NbMoN2 (P-6m2) and biaxial strain in the (0001) plane: a step-by-step search for a wanted density

This search asks which biaxial strain in the (0001) plane gives NbMoN2 (P-6m2) a density of 8.845 g/cm³, with a tolerance of 0.020 g/cm³. The answer comes from a series of calculations with PBE in Quantum ESPRESSO 7.5. Only -2, -1, 0, +1 and +2 % are available as settings for the runs, and any answer must be chosen from among them.

At 0 %, the starting point of the search, the result is 8.620 g/cm³. With a value that is too low, we can use what physics tells us to pick the next setting. In this case stretching a crystal usually lowers its density, which points toward -1 %, and that setting gives 8.736 g/cm³. The last two runs define a straight line that crosses the target at around -1.9 %. At -2 %, the closest setting to that, the result is 8.851 g/cm³. This is close enough to 8.845 g/cm³ to count as a match, so no further runs are needed. In total we made three runs.